Among 10 crystals that contain indium, we look for one whose maximum zone-centre phonon frequency without LO shift is 439.9 cm⁻¹, allowing 20.0 cm⁻¹. Each candidate's maximum zone-centre phonon frequency without LO shift is calculated in turn using PET-MAD-S 1.6 in UPET.

The table below gives the mean atomic mass of each candidate, which is already known.

| candidate | structure | mean atomic mass (u) |
|---|---|---|
| Ga2In2SeS3 | Pm | 68.03 |
| BaInPt | P-6m2 | 149.08 |
| Al5In2As5P2 | R3m | 57.22 |
| InCuAuSn | P3m1 | 123.51 |
| ScAl2In3N6 | C2 | 43.95 |
| ScAl4InN6 | P3m1 | 29.31 |
| Al3GaInSb5 | Imm2 | 87.43 |
| Al2GaIn2N5 | Cm | 42.34 |
| AlIn4SbAs5P | Cm | 84.47 |
| In2Pb | antifluorite | 145.61 |

Earlier results for crystals that contain indium show that those with a higher mean atomic mass mostly have a lower maximum zone-centre phonon frequency without LO shift, and we use this to guide the choice of the next candidate.

1. The search starts with BaInPt, for which the result is 158.4 cm⁻¹.
2. Since the result is below the target, we turn to a crystal with a lower mean atomic mass, namely Al3GaInSb5 (87.43 u). It gives 327.4 cm⁻¹.
3. The linear estimate from the last two results is a mean atomic mass of roughly 46.39 u. Among those left, ScAl2In3N6, at 43.95 u, is nearest, and its calculation gives 693.5 cm⁻¹.
4. Taking the last two results as points on a straight line places the target at a mean atomic mass near 74.07 u. With 68.03 u, Ga2In2SeS3 is the nearest remaining candidate. It gives 364.9 cm⁻¹.
5. Drawing a straight line through the last two results, we expect the target near a mean atomic mass of 62.53 u. The closest remaining candidate is Al5In2As5P2 (57.22 u), which yields 442.9 cm⁻¹.

With 442.9 cm⁻¹, Al5In2As5P2 meets the target of 439.9 cm⁻¹, and the search ends after five runs.